Screening crystals of space group R-3m for a chosen volume per atom

Among 14 crystals of space group R-3m, I want the one whose volume per atom comes to 16.672 Å³ within 0.900 Å³. The volume per atom is calculated with MACE-MPA-0 in MACE, candidate by candidate. I already have the mean atomic mass for each of them:

```
candidate  mean atomic mass (u)
ZnNi                       62.0
Ta6Cr7                    111.5
CsLaS2                     84.0
Zr3TiN4                    47.2
Cd3Pb                     136.1
Al10Cu4Ru                  41.7
GePb4                     180.3
Zr3HfO8                    48.3
Al4CuRu                    45.4
RbKCu2O3                   42.8
ZnHg                      133.0
SnPb4S5                   110.8
MgCuO2                     30.0
LuCuO2                     67.6
```

I go by a trend from earlier results for crystals of space group R-3m: the ones with a higher mean atomic mass mostly also have a larger volume per atom.

I start with Cd3Pb: 25.997 Å³. Since the value is too high, I pick CsLaS2, whose mean atomic mass is lower at 84.0 u. Result: 33.151 Å³. CsLaS2 does not follow the guide: its result is further off. So mean atomic mass is not the only thing that matters, and I continue. Since the value is too high, I pick MgCuO2, whose mean atomic mass is lower at 30.0 u. Result: 9.676 Å³. Taking the last two results as a straight line, the target lies at a mean atomic mass near 46.1 u, so I calculate Al4CuRu (45.4 u) next: 16.693 Å³. This is the crystal sought. Search finished after four runs.